This search looks for the share of In replaced by Ga that gives In3Se2S (single layer) a lattice parameter a of 3.810 Å, allowing 0.010 Å. All runs are done in GPAW with PBEsol. For this search, runs are limited to 0, 33.3, 50, 83.3 and 100 %.

A first calculation at 0 % gives 3.935 Å. The first run used the outermost setting and gave a value that is too high. Only settings on one side remain, so the next run uses 33.3 %. It gives 3.850 Å.

By a linear estimate through the last two points, the target lies at about 49 %. The next run uses 50 % and yields 3.803 Å. That lies within the tolerance, so no further run is needed. Total: three runs.